Crystals of three elements screened for effective hole mass

To identify a crystal with an effective hole mass of 0.442 mₑ (tolerance 0.050 mₑ) among 9 crystals of three elements, candidates were calculated sequentially with HISS in the unnamed plane-wave code. Values of minimum direct gap for each candidate, from earlier calculations, are listed below.

```
candidate  structure  minimum direct gap (eV)
LuGaO3          R-3c                      6.9
MgHg4Se5       I-4m2                      0.7
IrGeP         Pmn2_1                      1.3
HfCdN2          P3m1                      3.0
Be4CdTe5       I-4m2                      2.7
MgHg4S5        I-4m2                      1.4
ZnCd3Te4        P3m1                      2.0
SiPb2O4       I4/mmm                      3.5
CsBaBr3         Pnma                      6.1
```

For crystals of three elements, earlier results indicate that a larger minimum direct gap mostly goes with a larger effective hole mass. The next candidate is chosen on this basis.

The first candidate is LuGaO3. Its effective hole mass comes out as 1.402 mₑ. Since the value is above the target, HfCdN2 is chosen next for its smaller minimum direct gap of 3.0 eV. It yields 0.436 mₑ. This crystal is the one sought, and the search ends.